Suppose a surface energy of 0.53 J/m² is required, within 0.02 J/m². Which of 12 films that contain cadmium provides it? We calculate candidates one at a time, using SevenNet with SevenNet-l3i5. Earlier calculations give the following values of mean nearest-neighbour distance for the candidates.

```
candidate         crystal structure    film  mean nearest-neighbour distance (Å)
CdO(001)                  rock salt  11.7 Å                                2.374
MnCdS2(100)                  Pmn2_1   6.1 Å                                2.395
CdGeP2(110)                   I-42d   6.1 Å                                2.379
MnCdTe2(11-20)                  R3m   9.2 Å                                2.735
MgZnCdO3(11-20)                P3m1   9.4 Å                                2.054
ZnCdTeSe(11-20)                 R3m   8.8 Å                                2.550
CdSnO3(001)                    C2/m  21.1 Å                                2.085
CdSnAs2(110)                  I-42d   4.3 Å                                2.600
EuCd2As2(0001)                P-3m1   7.3 Å                                2.792
BaCd2BiSb(11-20)               P3m1   4.9 Å                                3.022
CdAg2(001)                     Immm   9.0 Å                                2.905
CdHgTeSe(11-20)                P3m1   6.8 Å                                2.690
```

Here we rely on earlier results for films that contain cadmium, in which a larger mean nearest-neighbour distance mostly goes together with a lower surface energy. We begin with MnCdTe2(11-20) and obtain 0.23 J/m². To bring the value up, the next candidate has a smaller mean nearest-neighbour distance: MnCdS2(100) (2.395 Å). It returns 0.34 J/m². Too low, then. Next is CdSnO3(001), whose mean nearest-neighbour distance of 2.085 Å is smaller, and it yields 0.84 J/m². Next, a linear estimate gives a mean nearest-neighbour distance of about 2.277 Å, and CdO(001), with 2.374 Å, is the closest candidate left. It gives 0.52 J/m². That result matches the target of 0.53 J/m², and the search stops after four runs.